The aim is to find the strain along [001] under uniaxial stress at which the volume per atom of Ni3IrSi4 (Cc) reaches 12.53 Å³, to within 0.01 Å³. This is answered with PBEsol calculations in CP2K. The available runs are restricted to -0.8, 0, +0.8 and +1.6 %.

The search begins at 0 %, where the value is 12.57 Å³. It is known that stretching a crystal usually gives it more volume. With the present value too high, the search therefore moves to -0.8 %, which returns 12.53 Å³. This is within tolerance of the target, so the search ends here.